At which share of S replaced by P does the lattice parameter a of TaAgS3 (Cmcm) come to 3.3815 Å, within 0.0040 Å? This question is addressed by PBE calculations performed with GPAW. Runs are available exclusively at 0, 5.56, 8.33 and 16.67 %, and no intermediate settings were examined.

An initial run at 16.67 % yields 3.3225 Å.

The starting setting lay at the end of the available range and produced a value that was too low. Only settings on one side are thus admissible, and 8.33 %, tested next, gives 3.3661 Å.

The last two runs, joined by a straight line, indicate a setting of about 5.4 %. The nearest available choice is 5.56 %, returning 3.3817 Å.

The result agrees with 3.3815 Å to within the tolerance, so the search ends here, after three runs in total.